Finding the thickness of a film with (110) faces at which GaAs (zinc blende) reaches a wanted electron affinity

For GaAs (zinc blende), we ask which thickness of a film with (110) faces gives an electron affinity of 4.7 eV, with a tolerance of 0.1 eV, and answer it with LDA runs in VASP. Structural relaxation was done separately, with PBE. Runs can be performed at 4.1, 10.2, 16.3 and 22.4 Å, but not at any intermediate setting.

At 4.1 Å, the first result is 4.1 eV. Starting from an extreme setting, the first result came out too low. This leaves the settings on one side only, and the next run, with 16.3 Å, yields 4.5 eV. Going further in the same direction, to 22.4 Å, yields 4.7 eV. That result meets the target of 4.7 eV within the tolerance, and we stop after three runs.